Target: a density of 5.209 g/cm³, with a tolerance of 0.400 g/cm³, from a pool of 13 crystals that contain iron. We calculate candidates one by one with r2SCAN in GPAW 26.7.0. The mean atomic mass of each candidate is already known and listed here.

```
candidate	structure	mean atomic mass (u)
Fe2MoB4	Immm	35.84
MnFe2O4	spinel	32.95
NbFeSb	half-Heusler	90.17
Fe2Ni9Pt	Cmmm	69.58
CdFe2O4	I4_1/amd	41.16
MnFe	WC type	55.39
FeRe2B2	P4/mbm	89.98
MnFePt6	P4/mmm	160.16
VGaFe2	Heusler	58.09
BaCdFeH6	F-43m	34.63
FeSi	P2_13	41.97
KFeF3	P4/mmm	30.39
FeSe2	Pnnm	71.26
```

Earlier results for crystals that contain iron show that those with a higher mean atomic mass mostly have a higher density. We use this to choose the next candidate.

The first calculation, for FeSi, gives a density of 6.442 g/cm³.

Too high. We move to a lower mean atomic mass and take KFeF3, with 30.39 u, which gives 3.652 g/cm³.

Drawing a line through the last two points, the target sits near a mean atomic mass of 36.85 u. Fe2MoB4 comes closest with 35.84 u and gives 7.145 g/cm³.

That is too high, so the next pick has a lower mean atomic mass: MnFe2O4, at 32.95 u. It gives 5.016 g/cm³.

This is the crystal we were after, found after four runs.